The task is to find the strain along [010] under uniaxial stress at which the uniaxial stress of V2Mn2O7 (C2/m) reaches -2.035 GPa, within 0.200 GPa. We answer it with PBE calculations in GPAW 26.7.0. Calculations are available only at -2.4, -1.2, +1.2 and +2.4 %, so the answer has to be chosen from among these settings.

The first run, at +2.4 %, gives 1.947 GPa. As the value we have is too high, we use the fact that more stretching needs more tensile stress to decide where to go next. This points to -1.2 %, for which the calculation gives -0.983 GPa. On a straight line through the last two points, the target lies at about -2.5 %. The closest setting we can use is -2.4 %, and there the result is -2.003 GPa. This is within the tolerance, so the search ends here after three runs.